# Search over strain along [0001] under uniaxial stress for a target volume per atom in BN (wurtzite)

Using VASP with PBEsol+D3(BJ), we look for the strain along [0001] under uniaxial stress at which the volume per atom of BN (wurtzite) comes to 5.718 Å³, to within 0.020 Å³. At settings other than -3, -1.5, 0, +1.5 and +3 %, no runs can be done.

First run: 0 %, giving 5.822 Å³.

The value so far is too high. Since stretching a crystal usually gives it more volume, the next run moves to -3 %, which gives 5.669 Å³.

By a linear estimate, the target lies at about -2.0 %. Running at the nearest setting, -1.5 %, yields 5.745 Å³.

Between -3 % and -1.5 % lies the target, 5.718 Å³, but neither of these neighbouring settings comes within the tolerance. -1.5 % gives the closest result, 5.745 Å³. Interpolating linearly between the two results gives an estimate of about -2.0 %.